**A prescribed mean nearest-neighbour distance for ZnHgS2 (R3m) and the biaxial strain in the (0001) plane required to reach it**

The following question is considered: at which biaxial strain in the (0001) plane is a mean nearest-neighbour distance of 2.4237 Å obtained for ZnHgS2 (R3m), within 0.0010 Å? It is answered by calculations with PBE in VASP 6.6.1. The settings open to calculation are restricted to 0, +1, +2 and +3 %.

The search is begun at 0 %, where 2.4169 Å is obtained. The value obtained so far is too low. Since stretching a crystal usually moves its atoms apart, the next run is made at +1 %, which gives 2.4241 Å. This value lies within the tolerance of the target, so the search is concluded after two runs.